The question considered is which pressure brings the lattice parameter c of CaMn2AsP (P3m1) to 6.6175 Å, with a tolerance of 0.0100 Å. It is answered by PBE calculations in GPAW 26.7.0. The search is restricted to the computed settings, namely 0, 2, 4 and 8 GPa.

The search begins at 0 GPa, where the result is 6.8601 Å. As pressure usually shortens the lattice parameters, and the value obtained so far was too high, the search continued with 4 GPa. The result was 6.7245 Å. A linear estimate from the last two results places the target near 7.2 GPa. The closest setting, 8 GPa, gives 6.6169 Å. The search therefore ends, having required three runs in total.